## Adjusting the biaxial strain in the (010) plane until BaGa2As2 (P2_1/c) has the required volume per atom

Which biaxial strain in the (010) plane puts the volume per atom of BaGa2As2 (P2_1/c) at 24.7 Å³, within 0.1 Å³? Calculations with PET-OMAD-S in UPET settle it. Runs are only available at -4.5, -3, -1.5 and 0 %.

The first run, at 0 %, gives 25.2 Å³. The value is too high, and since stretching a crystal usually gives it more volume, the next run uses −1.5 %. It gives 24.7 Å³. That is within the tolerance, so the search stops here.